The pressure that brings the lattice parameter c of ZnCdF4 (Cmmm) to 3.249 Å ± 0.003 Å is sought, using PET-MAD-S 1.6+D3(BJ) in UPET 0.3.1. The available settings are limited to 0, 3, 6, 9 and 12 GPa. No other values can be run.

Starting at 3 GPa gives 3.280 Å.
The value is too high. Since pressure usually shortens the lattice parameters, the next run uses 9 GPa, which gives 3.250 Å.
That meets the target within the tolerance. The search stops here after two runs.